### The lattice parameter b of RuO4 (C2/c) as the pressure is varied

The task is to find the pressure at which RuO4 (C2/c) has a lattice parameter b of 4.4089 Å, to within 0.0200 Å, using calculations with PET-MAD-S 1.6+D3(BJ) in UPET. For this task, the runs have been set up at 0, 1.5, 3 and 6 GPa and at no other settings.

As a starting point we take 1.5 GPa, and the result is 4.2917 Å. Our current result is too low, and we know that pressure usually shortens the lattice parameters. This tells us which side of the range to search, and the next run, with 0 GPa, gives 4.4188 Å. This result is within the tolerance, which completes the search.